Take 10 crystals that contain yttrium. We're looking for a band gap of 4.248 eV, to within 0.200 eV. We compute one candidate at a time, with r2SCAN+rVV10 in the unnamed plane-wave code.

The table below shows the mean nearest-neighbour distance for each candidate. We have these from earlier calculations.

<table>
<tr><th>candidate</th><th>mean nearest-neighbour distance (Å)</th></tr>
<tr><td>Y2HfSiO7 (Cm)</td><td>1.847</td></tr>
<tr><td>Y2CoSn8 (P4/mmm)</td><td>3.009</td></tr>
<tr><td>Y7ScIn4N12 (I4/mmm)</td><td>2.364</td></tr>
<tr><td>Y2ZnNiO6 (R-3)</td><td>1.950</td></tr>
<tr><td>LaYGeI2 (P2/m)</td><td>3.060</td></tr>
<tr><td>Y2TiSiO7 (Cm)</td><td>1.800</td></tr>
<tr><td>Y2ZrSiO7 (Cm)</td><td>1.853</td></tr>
<tr><td>Y2SiSnO7 (Cm)</td><td>1.843</td></tr>
<tr><td>Y2Al8Co (P4/mmm)</td><td>2.732</td></tr>
<tr><td>YNbO4 (P2_1)</td><td>2.017</td></tr>
</table>

Earlier results on crystals that contain yttrium tell us something. Mean nearest-neighbour distances and band gaps mostly move in opposite directions there. A larger mean nearest-neighbour distance points to a smaller band gap. That guides the search.

For Y2Al8Co, the band gap is 0.000 eV. That's our starting point. That's below the target. We go for a smaller mean nearest-neighbour distance: Y2TiSiO7, with 1.800 Å. Result: 4.856 eV. The straight line through the last two results hits the target near 1.917 Å in mean nearest-neighbour distance. Of the crystals left, Y2ZnNiO6 is nearest, with 1.950 Å. It comes out at 1.619 eV. A linear estimate from the last two results says: mean nearest-neighbour distance near 1.828 Å. The nearest candidate left is Y2SiSnO7, with 1.843 Å. Result: 4.382 eV. That is within the tolerance of the target. So we have found it, after four runs.